The problem is to find which of 15 films that contain germanium has an ionisation energy of 8.9 eV, within 0.1 eV. The ionisation energy is calculated with r2SCAN in VASP, for one candidate at a time. The structures on which these results rest had been relaxed with PBE beforehand. We begin from the values of band gap found in earlier calculations, which are given for each candidate in the table.

| candidate | crystal structure | film | band gap (eV) |
|---|---|---|---|
| HfGeO4(001) | I4_1/a | 7.9 Å | 4.00 |
| Ge15Sb2N18(0001) | – | 8 Å, Sb at the surface | 0.88 |
| GeSn(0001) | R-3m | 7.2 Å, H-capped | 0.24 |
| GeSnSe2(11-20) | R3m | 8.2 Å | 1.06 |
| ZrGeO4(100) | Cmmm | 13.2 Å | 1.54 |
| Ge2N2O(110) | – | 9 Å, N at the surface | 2.08 |
| SiGe(11-20) | wurtzite | 11.9 Å, H-capped | 1.43 |
| SiGeO4(010) | P2_1/c | 8.7 Å | 3.42 |
| Ge3N4(0001) | – | 8 Å, N at the surface | 1.03 |
| Si3Ge(001) | C2/m | 6.7 Å, H-capped | 1.90 |
| Ge5S2O8(001) | – | 9 Å, S at the surface | 1.89 |
| Ge2SnTeSe2(11-20) | P3m1 | 6.2 Å | 0.78 |
| Si3GeC2(100) | Imm2 | 6.5 Å | 0.50 |
| Ge4H(0001) | – | 13 Å, H-capped, H at the surface | 0.25 |
| Ge3TeSeS(010) | Cm | 4.0 Å | 1.11 |

Earlier results for films that contain germanium show that those with a larger band gap mostly have a higher ionisation energy as well. This guides the choice of the next candidate.

We begin with Ge15Sb2N18(0001), for which the calculation gives 5.4 eV. The result falls short of the target. We therefore turn to SiGeO4(010), whose band gap is larger at 3.42 eV, and obtain 8.9 eV. This meets the requirement, and the search is complete after two runs.